Mean nearest-neighbour distance of Zr2Hf3Te5S5 (P3m1) as a function of biaxial strain in the (0001) plane

For Zr2Hf3Te5S5 (P3m1), we look for the biaxial strain in the (0001) plane that brings the mean nearest-neighbour distance to 2.6890 Å, to within 0.0005 Å, using r2SCAN+D3(BJ) calculations in VASP. Runs can be done only at 0, +0.5, +1 and +1.5 %, and at no other settings.

At 0 %, the first result is 2.6821 Å. The current value is too low. It is known that stretching a crystal usually moves its atoms apart, so +1 % is the sensible next setting. It gives 2.6892 Å. This is close enough to 2.6890 Å, and the search ends.